## Screening crystals of space group P4/nmm by density of states near the Fermi level

Which of 13 crystals of space group P4/nmm has a density of states near the Fermi level of 1.196 states/eV per atom, within 0.020 states/eV per atom? We calculated the density of states near the Fermi level one candidate at a time with LAK in VASP. The crystal structures had been relaxed beforehand with PBEsol. For each candidate the mean atomic mass was known beforehand, as the table shows.

```
candidate,mean atomic mass (u)
CuMo,80
CaGaN,41
ZrPdPb2,153
CaMnPb,101
TaNbN,96
ZrAgSi2,64
TiPdGe,76
LiFeAs,46
NaAlGe,41
AlCu,45
CaTa2Pb2,163
HfGeS,94
YAgSb2,110
```

Among crystals of space group P4/nmm, a higher mean atomic mass has mostly gone with a higher density of states near the Fermi level in earlier results, and this guides which candidate to try.

1. For ZrPdPb2, the first candidate, the density of states near the Fermi level is 0.431 states/eV per atom.
2. Since the result is too low, we chose CaTa2Pb2, whose mean atomic mass is higher at 163 u, and obtained 1.200 states/eV per atom.

The result falls within the tolerance, so this is the crystal the search was looking for.